Search among 13 crystals of space group P4/mmm that contain chlorine for a formation energy of -0.419 eV/atom within 0.070 eV/atom, calculating one candidate at a time with PBE in SIESTA. From earlier calculations, the candidates have the following volumes per atom.

| candidate | volume per atom (Å³) |
|---|---|
| Cs2SrSnCl6 | 36.7 |
| K2CdHgCl6 | 28.9 |
| Tl2PdCl4 | 31.0 |
| Rb2BrCl | 34.0 |
| Cs5ICl4 | 44.6 |
| K5ICl4 | 34.5 |
| Cs2CdPbCl6 | 33.9 |
| Ag2BrCl | 21.7 |
| Au2BrCl | 21.4 |
| Cs2BrCl | 38.8 |
| K2ReCl2F4 | 21.6 |
| K2BrCl | 30.3 |
| Rb2AgBiCl6 | 34.2 |

For crystals of space group P4/mmm that contain chlorine, earlier results link a larger volume per atom mostly to a lower formation energy, which guides the next choice.

First candidate: Tl2PdCl4, formation energy -1.060 eV/atom. That is too low, so the next candidate has a smaller volume per atom: Ag2BrCl, with 21.7 Å³. It gives -0.385 eV/atom. This crystal meets the target of -0.419 eV/atom within tolerance. Search ends.